Calculations with r2SCAN (VASP 6.6.1) are used to find the pressure that brings the Fermi velocity of V2Ni (antifluorite) to 2.408 ×10⁵ m/s, within 0.010 ×10⁵ m/s. Structural relaxation was performed with PBE before the property calculations. Calculations are available only at the following settings: 0, 3, 6 and 12 GPa.

The search starts at 6 GPa, giving 2.465 ×10⁵ m/s.

The result is above the target. A single run does not indicate the direction, so 3 GPa is tested next, giving 2.413 ×10⁵ m/s.

This lies within the tolerance, and the search ends.